Screening of crystals of four elements for a target value of volume per atom

This search concerns 9 crystals of four elements, of which one with a volume per atom within 0.5 Å³ of 33.2 Å³ is to be found. Each candidate is evaluated separately in VASP with rev-vdW-DF2.

The candidates and their previously known mean atomic masses are as follows.

```
candidate,structure,mean atomic mass (u)
GeBiSb3S7,P3m1,72.61
GeSnBi2Te5,R3m,138.59
CdCuPb2O4,P4mm,81.79
NbVSe2S2,P3m1,60.99
TiMnS2Br2,Pmm2,54.46
Sn4TeSe3S4,Pm,80.63
TiPtSe2S2,Cm,77.50
WMo3Te7Se,P3m1,120.32
InBiSb2Te6,R3m,133.29
```

For crystals of four elements, earlier results indicate that the volume per atom is mostly larger where the mean atomic mass is higher. The candidates are chosen on this basis. Sn4TeSe3S4 was calculated first and yielded 25.4 Å³. To bring the value up, the next pick had a higher mean atomic mass. It was WMo3Te7Se, whose mean atomic mass was 120.32 u, and the result was 24.7 Å³. Against the expected trend, WMo3Te7Se moved the value further from the target. Factors other than the mean atomic mass therefore play a part, and the search goes on. As the last result is too low, GeSnBi2Te5, with a higher mean atomic mass (138.59 u), was calculated next and gave 33.1 Å³. This crystal reproduces 33.2 Å³ within the tolerance and is therefore the one that was looked for.